We look for the strain along [110] under uniaxial stress at which Hg2Pt (P4/mmm) has a mean nearest-neighbour distance of 2.819 Å (to within 0.001 Å), using r2SCAN in VASP. Runs can be performed at -3, -1.5, 0, +1.5 and +3 %, but not at any intermediate setting.

Starting at 0 %, we obtain 2.813 Å.

Given that stretching a crystal usually moves its atoms apart, we step from a result that is too low to +3 %. There we find 2.820 Å.

The result falls within the tolerance, and no further runs are needed.